Task: find the biaxial strain in the (111) plane at which CdSe (zinc blende) has a minimum direct gap of 0.366 eV ± 0.009 eV, using LDA in SIESTA. Runs can be done only at 0, +0.8, +1.6 and +2.4 %.

At 0 %, the first result is 0.557 eV.

Since the first run, at an extreme setting, came out too high, the search can only move in one direction. +1.6 % is next and yields 0.420 eV.

A straight line through the last two results points to roughly +2.23 %. We take +2.4 %, the nearest setting available, and get 0.372 eV.

The result is close enough to 0.366 eV, and the search ends here.